Setting the strain normal to the plane of AlInO3 (R3m): a search over biaxial strain in the (0001) plane

The question is which biaxial strain in the (0001) plane brings the strain normal to the plane of AlInO3 (R3m) to −0.90 %, within 0.20 %. Calculations with PBEsol in Quantum ESPRESSO 7.5 answer it. Runs are available only at -2.4, -1.2, +1.2 and +2.4 %.

The search begins at +2.4 %, with a result of −2.01 %. A crystal that is stretched in a plane usually gets thinner across it. With the value too low, the next run uses +1.2 % and gives −0.99 %. This is within tolerance. The search ends.